At which biaxial strain in the (001) plane does the volume per atom of GaInHgTe4 (I-4) reach 35.06 Å³, within 0.03 Å³? I answer this with r2SCAN calculations in the unnamed code. My calculations cover 0, +0.75, +1.5 and +2.25 % and nothing else.

The run at 0 % comes first and gives 34.86 Å³. So far the result is too low, and stretching a crystal usually gives it more volume. I therefore tried +0.75 % next and got 35.08 Å³. That is close enough to the target of 35.06 Å³, and the search ends here.